Among 14 crystals of space group Cm, the one with a volume per atom of 15.556 Å³, within 0.800 Å³, is sought. The volume per atom is calculated with SevenNet-l3i5 in SevenNet 0.13.0 for one candidate at a time. For all candidates, the mean atomic mass is available in advance, as listed below.

| candidate | mean atomic mass (u) |
|---|---|
| Zn6Al3GaO12 | 33 |
| TaNb3P4 | 73 |
| MgZnCd3O5 | 51 |
| NaLiY2Se4 | 65 |
| MgZn3O4 | 36 |
| Zn2CdHg3Te6 | 134 |
| Al2GaN3 | 28 |
| WSnO5 | 55 |
| ZnCd4SeS4 | 72 |
| GaInSbAs | 95 |
| CrW2MoN4 | 71 |
| Cu2SnS3 | 57 |
| AlIn4SbAs4 | 91 |
| Mg2Sn2SeS3 | 58 |

In earlier results for crystals of space group Cm, the volume per atom is mostly larger when the mean atomic mass is higher. The selection of candidates is based on this.

As the first candidate, AlIn4SbAs4 is calculated, and its volume per atom comes out as 29.699 Å³.

This result is above the target, so a crystal with a lower mean atomic mass is taken next: MgZn3O4, whose mean atomic mass is 36 u. It gives 12.368 Å³.

Drawing a straight line through the last two points, the target should sit near a mean atomic mass of 46 u. MgZnCd3O5 is nearest among those left, with 51 u, and comes out at 15.019 Å³.

This crystal is therefore accepted as the one looked for, and the search is concluded.